### Determination of the share of S replaced by Se at which Cd2TeS (P3m1) attains a prescribed lattice parameter a

The aim is to find the share of S replaced by Se that brings the lattice parameter a of Cd2TeS (P3m1) to 4.3811 Å, within 0.0050 Å. This is done by a sequence of calculations with PBEsol in VASP. The settings open to calculation are restricted to 0, 33.3, 66.7 and 100 %.

A value of 4.4470 Å results from the first run, at 100 %. A value that is too high was obtained in the first run, which used the end point of the range of settings. The remaining settings all lie on one side of it, and 33.3 % is taken next. It gives 4.3832 Å. With this result the target of 4.3811 Å is reached within the tolerance, and the search is ended.